Calculations with PBEsol in VASP 6.6.1 are used to find the strain along [1-100] under uniaxial stress at which SiGe5N8 (R-3m) has a mean nearest-neighbour distance of 1.9016 Å, within 0.0009 Å. Runs are available only at the following settings: -3.6, -2.4, -1.2 and 0 %.

The search starts at 0 %, where the result is 1.9065 Å. −1.2 % is chosen next because the value is too high and stretching a crystal usually moves its atoms apart. The calculation returns 1.9012 Å.

The result matches the target 1.9016 Å within the tolerance, so no further runs are needed. By interpolation, the setting for exactly 1.9016 Å is about −1.11 %.